## Target band gap among crystals of space group Pm that contain oxygen

We search 8 crystals of space group Pm that contain oxygen for a band gap of 2.069 eV within 0.050 eV. The band gap of each candidate is calculated separately with PBE in CP2K. The crystal structures had been relaxed beforehand with a different method, LDA.

Below, each candidate is listed with its known mean atomic mass.

| candidate | mean atomic mass (u) |
|---|---|
| Ta2VPO10 | 43 |
| BaSrTe2O6 | 58 |
| Ta2NbVO10 | 48 |
| TaNbO5 | 51 |
| TaVO5 | 45 |
| HfSnO4 | 60 |
| TaSbO5 | 55 |
| Zn2AlGa2InO8 | 39 |

Earlier results are available for crystals of space group Pm that contain oxygen. They show that the band gap mostly rises with the mean atomic mass, so a higher mean atomic mass points to a larger band gap. This guides the selection.

Starting with Ta2VPO10, the result is 0.167 eV. Too low a result calls for a higher mean atomic mass. The candidate HfSnO4, at 60 u, gives 2.145 eV. From a straight line through the last two results, the target lies at a mean atomic mass of about 59 u. The next candidate is BaSrTe2O6, with 58 u. Its result is 2.064 eV. The result agrees with the target of 2.069 eV within the tolerance. This crystal is the one looked for.